Using G0W0@PBE in ABINIT 10.8.3, we look for the biaxial strain in the (001) plane that brings the minimum direct gap of SnO2 (rutile) to 2.356 eV, allowing a tolerance of 0.020 eV. All calculations start from crystal structures that were first relaxed with PBEsol. No settings other than 0, +1, +2 and +3 % were considered in the runs.

Starting at +3 %, the result is 2.149 eV. A value that is too low at the very end of the range leaves only one direction open. The search accordingly moves to +2 %, where the result is 2.243 eV.

A straight line through the last two runs reaches the target at about +0.8 %. The nearest available setting is +1 %, which gives 2.352 eV. That result is close enough to the target, so no further runs are needed. In total the search took three runs.